Setting the biaxial strain in the (010) plane to match a wanted mean nearest-neighbour distance for Ti3Mo5CN7 (Cm)

This search looks for the biaxial strain in the (010) plane that brings the mean nearest-neighbour distance of Ti3Mo5CN7 (Cm) to 2.1760 Å within 0.0020 Å, using VASP 6.6.1 with PBE. The settings available for a run are 0, +1.2, +2.4 and +3.6 %, and nothing in between.

To begin, we calculate at 0 %. The result is 2.1531 Å.

We know that stretching a crystal usually moves its atoms apart. With the current value too low, the workflow steps to +1.2 % and obtains 2.1643 Å.

A linear estimate from the last two runs suggests +2.5 %. The nearest setting on offer is +2.4 %, and it gives 2.1747 Å.

This meets the target within the tolerance. The search took three runs in total.